## Finding the thickness of a film with (110) faces that gives PbSe (rock salt) the wanted minimum direct gap

We look for the thickness of a film with (110) faces that brings the minimum direct gap of PbSe (rock salt) to 1.6 eV, to within 0.1 eV, calculating with HSE06@PBE in GPAW 26.7.0. The geometries were not relaxed in this step, but earlier with LDA. Only the settings 4.4, 8.7, 13.1 and 17.4 Å were available for the calculations.

At 13.1 Å, the first calculation gives 1.2 eV. Since the value is too low and one run leaves the direction open, we add a run at 17.4 Å, giving 1.0 eV. The step went in the wrong direction. We turn around and run at 8.7 Å, which gives 1.6 eV. Since the result now agrees with the target within the tolerance, no further runs are needed.